The question in this section is which of 9 crystals that contain nitrogen has a mean nearest-neighbour distance of 1.49 Å, to within 0.03 Å. The mean nearest-neighbour distance was calculated one candidate at a time with r2SCAN+rVV10 in VASP. Below is a table of the candidates with their mean atomic mass, which is already known.

| candidate | mean atomic mass (u) |
|---|---|
| GaB5N6 (P-62m) | 17 |
| Ca3BiN (Pm-3m) | 69 |
| Nb2AlN (P6_3/mmc) | 57 |
| AlBAsN (Amm2) | 32 |
| Hf3Ge3N8 (R3) | 62 |
| ScBN2 (Aem2) | 21 |
| Y3Sc2In3N8 (Cm) | 51 |
| Fe4N (Pm-3m) | 47 |
| GaB2N3 (Amm2) | 22 |

Among crystals that contain nitrogen, previous results show that the mean nearest-neighbour distance is mostly larger where the mean atomic mass is higher, so the choice was guided by the mean atomic mass.

1. The search started with AlBAsN, giving a mean nearest-neighbour distance of 1.67 Å.
2. As this is too high, a crystal with a lower mean atomic mass was needed, and GaB2N3, at 22 u, gives 1.52 Å.

This is close enough to 1.49 Å to meet the tolerance, so this crystal is the one that was wanted.